**Identifying one of the crystals of space group Pm-3m that contain bromine with a specified bulk modulus**

Of 13 crystals of space group Pm-3m that contain bromine, the one whose bulk modulus equals 22 GPa to within 1 GPa is to be identified. Calculations are done singly, with PET-OMAD-S using UPET 0.3.1. For each candidate, the formation energy is available from earlier work and is summarised here.

```
candidate,formation energy (eV/atom)
KAg3Br4,-0.662
NaLi3Br4,-1.634
Na4I3Br,-1.434
Rb4I3Br,-1.654
CsRb3Br4,-1.848
Rb3AgBr4,-1.356
K4H3Br,-0.568
Cs3RbBr4,-1.873
Na3LiBr4,-1.639
K3AgBr4,-1.402
K4HBr3,-1.404
Rb4IBr3,-1.771
Cu3AgBr4,-0.168
```

The choice is guided by a trend seen in earlier results for crystals of space group Pm-3m that contain bromine: where the formation energy is higher, the bulk modulus is mostly higher as well.

Starting with Rb4I3Br, the result was 10 GPa. As the value is too low, the search moved to a higher formation energy, choosing Rb3AgBr4 (-1.356 eV/atom). The calculation gave 22 GPa. This identifies the crystal in question, and no further candidates were examined.